We want to find the biaxial strain in its plane at which ReWO6 (single layer) has a film height of 6.263 Å, give or take 0.005 Å. To find it, we run PBEsol calculations in GPAW 26.7.0. The available settings are limited to -1, -0.5, 0, +0.5 and +1 %.

At 0 %, the first calculation yields 6.242 Å.

Since the value is too low and one run shows no direction, we add a run at +0.5 %. It comes out at 6.219 Å.

From a straight line through the previous two runs, the estimate is about −0.46 %. The next run is at −0.5 %, as near to it as we can get, giving 6.266 Å.

This lies within the tolerance around the target of 6.263 Å, and the search stops after three runs.